### Tuning the lattice parameter a of TaVC2 (P-6) by pressure

We searched for the pressure that brought the lattice parameter a of TaVC2 (P-6) to 4.8659 Å, to within 0.0100 Å, using PBEsol calculations in VASP 6.6.1. Only a fixed set of settings was available for the simulations: 0, 5, 10, 15 and 20 GPa.

A first calculation at 0 GPa yielded 4.9878 Å. The value so far was too high. Since pressure usually shortens the lattice parameters, the next run used 5 GPa, which gave 4.9469 Å. A straight line through the last two runs reached the target at about 14.9 GPa. The nearest available setting was 15 GPa, which gave 4.8640 Å. That was close enough to 4.8659 Å, and the search ended after three runs.